**Crystals that contain lanthanum with a desired elastic constant C11**

Using UPET 0.3.1 with PET-OMat-S, we screen 13 crystals that contain lanthanum one by one for an elastic constant C11 of 67.3 GPa within 9.0 GPa. The mean nearest-neighbour distance of each candidate is known from earlier calculations, as listed below.

```
candidate   structure  mean nearest-neighbour distance (Å)
LaFeRu2O6          R3                                 2.07
LaPd2Si          R-3m                                 2.69
LaTiSO2        P4/mmm                                 2.25
LaZnNi2Si        I4mm                                 2.49
LaAl        CsCl type                                 3.29
LaY              R-3m                                 3.62
La6AlSn        P4/mmm                                 3.53
SrLaBi         I4/mmm                                 3.48
La2FeCoSi2      P-4m2                                 2.57
La4CdS6O       P6_3mc                                 2.59
La3ScAl2O9     P4/mmm                                 2.08
La2AlRuO6         R-3                                 2.03
LaYAl4Rh6      P6/mmm                                 2.62
```

Among crystals that contain lanthanum, a larger mean nearest-neighbour distance has mostly gone with a lower elastic constant C11 in earlier results, and this guides the search. We start with La4CdS6O, whose elastic constant C11 comes out as 103.8 GPa. To lower the result, the next candidate has a larger mean nearest-neighbour distance: LaPd2Si at 2.69 Å, yielding 145.4 GPa. Contrary to the rule of thumb, LaPd2Si moved the result away from the target. The mean nearest-neighbour distance alone does not decide, and the search goes on. Since the value lies above the target, we turn to LaAl, whose mean nearest-neighbour distance is larger at 3.29 Å. It gives 70.0 GPa. This crystal meets the target of 67.3 GPa, ending the search after three runs.